For PtGe (Pnma), we look for the biaxial strain in the (001) plane that brings the density to 13.881 g/cm³, within 0.020 g/cm³. The runs are done with PBEsol in VASP 6.6.1. Runs can only be done at -3.6, -2.4, -1.2 and 0 %. Nothing in between is available.

The search begins at -2.4 %, with a result of 14.031 g/cm³.

The value so far is too high. Since stretching a crystal usually lowers its density, the next run moves to 0 %, which gives 13.743 g/cm³.

From a linear estimate through the last two points, the target lies near -1.1 %. The closest available setting, -1.2 %, yields 13.884 g/cm³.

The target of 13.881 g/cm³ is met within the tolerance, and the search finishes after three runs.

Below, the runs discussed above are listed in the sequence in which they were performed.

| strain (%) | density (g/cm³) |
|---|---|
| -2.4 | 14.031 |
| 0 | 13.743 |
| -1.2 | 13.884 |